Sought: the pressure that brings the lattice parameter a of Ge2SnTe3 (I4/mmm) to 4.20 Å, within 0.01 Å. Each run uses PBEsol in GPAW. Runs are restricted to 0, 1.5, 3, 4.5 and 6 GPa, and the search is confined to these settings.

Starting at 1.5 GPa, the result is 4.24 Å. It is known that pressure usually shortens the lattice parameters. Because the current value is too high, the next run used 3 GPa and obtained 4.20 Å. This is within the tolerance. The search is complete after two runs.